Search over biaxial strain in the (001) plane for a given band gap of CsPbF3 (cubic perovskite)

For CsPbF3 (cubic perovskite), the biaxial strain in the (001) plane is varied until the band gap is within 0.010 eV of 2.778 eV. The runs use PBE in VASP. Results can be obtained for -1.5, -0.75, 0, +0.75 and +1.5 %, and for no setting in between or beyond.

The first run, at 0 %, gives 2.948 eV. The result lies above the target. With only one run the trend is unknown, so +0.75 % is tried next and gives 2.972 eV. The change moved away from the target. A run on the other side, at -0.75 %, gives 2.866 eV. The last two runs define a straight line that meets the target at about -2.00 %. Running at the nearest available setting, -1.5 %, gives 2.780 eV. With this result the target of 2.778 eV is met within the tolerance, after four runs in total.